Picking out one of the crystals of space group C2 by its band gap

Among 8 crystals of space group C2, I'm looking for one whose band gap comes to 2.3 eV, within 0.1 eV. Method: PBEsol in VASP 6.6.1, one candidate per run. The table lists the formation energy of each candidate, known from previous calculations.

```
candidate     formation energy (eV/atom)
K2Hg3Sn2S8                        -0.543
ZrSi2Ge3N8                        -0.667
Ag2HgSnSe2S2                      -0.217
NaGaSiGeO6                        -2.204
Cu2B2SeS3                         -0.344
Ni2Pt2RhRu                         0.024
ZrTi2O6                           -3.092
Zn2BeHgTe4                        -0.293
```

For crystals of space group C2, previous results show the band gap is mostly smaller where the formation energy is higher. We use this to pick the next candidate. Starting with Ag2HgSnSe2S2, the calculated band gap is 0.0 eV. The result is below the target, so the next candidate should have a lower formation energy. NaGaSiGeO6 has -2.204 eV/atom and comes out at 3.5 eV. Too high. Going to a higher formation energy, I picked ZrSi2Ge3N8 (-0.667 eV/atom), which gives 1.7 eV. Nothing found after three runs. The goal was 2.3 eV, and the results point to a formation energy somewhere between -2.204 eV/atom and -0.667 eV/atom. No candidate left to try sits in that range. The nearest value came from ZrSi2Ge3N8, with 1.7 eV.